# TiMoN2 (P3m1): reaching a target volume per atom by varying the biaxial strain in the (0001) plane

Our aim is a volume per atom of 9.79 Å³ for TiMoN2 (P3m1), within 0.02 Å³, by choosing the biaxial strain in the (0001) plane. We find the right setting through PBE calculations done with VASP 6.6.1. Calculations can be run only at the settings -3, -2, -1 and 0 %.

At 0 %, the first calculation yields 9.95 Å³. The result is too high. Physics helps with the next choice here: stretching a crystal usually gives it more volume. Following this, we move to -2 %, which gives 9.65 Å³. A linear estimate from the last two runs points to about -1.1 %. The nearest setting we can use is -1 %, and it gives 9.80 Å³. This value is close enough to the target, so the search is finished.

For reference, here are all of these runs again, in the order in which they were made.

\begin{tabular}{lr}
\hline
strain (\%) & volume per atom (Å³) \\
\hline
0 & 9.95 \\
-2 & 9.65 \\
-1 & 9.80 \\
\hline
\end{tabular}